The question was which biaxial strain in the (0001) plane gave ScInPN (P3m1) a maximum zone-centre phonon frequency without LO shift of 476.4 cm⁻¹, within 0.5 cm⁻¹. It was answered with calculations using PET-OMAD-S in UPET. The set of settings at which runs could be made was restricted to 0, +0.75, +1.5 and +2.25 %.

The first run, at 0 %, gave 466.3 cm⁻¹. The first run sat at one end of the range of settings and fell short of the target. With settings left on one side only, +0.75 % was chosen next. It gave 468.0 cm⁻¹. The last step had gone the right way but not far enough, so the next run was made at +1.5 %, further on. It gave 471.0 cm⁻¹. The last two runs, joined by a straight line, pointed to about +2.85 %. At +2.25 %, the closest available setting, the result was 476.6 cm⁻¹. With the result within the tolerance around the target of 476.4 cm⁻¹, the search was complete after four runs.

For reference, the runs described above are listed below in the order in which they were made.

```
strain (%)	max. phonon at Γ, no LO shift (cm⁻¹)
0	466.3
0.75	468.0
1.5	471.0
2.25	476.6
```